Using VASP with PBE, I searched for the biaxial strain in the (0001) plane at which the mean nearest-neighbour distance of AlBi3O6 (R3) comes to 2.092 Å, within 0.002 Å. Calculations were possible at -3, -1.5, 0, +1.5 and +3 %, and at no other settings.

At -1.5 % the result is 2.070 Å.

The value so far is too low. Since stretching a crystal usually moves its atoms apart, the next run goes to +1.5 %, which gives 2.084 Å.

The last two runs, joined by a straight line, hit the target at roughly +3.2 %. +3 % is the nearest setting I can use, and it gives 2.093 Å.

Close enough to the target of 2.092 Å. Done after three runs.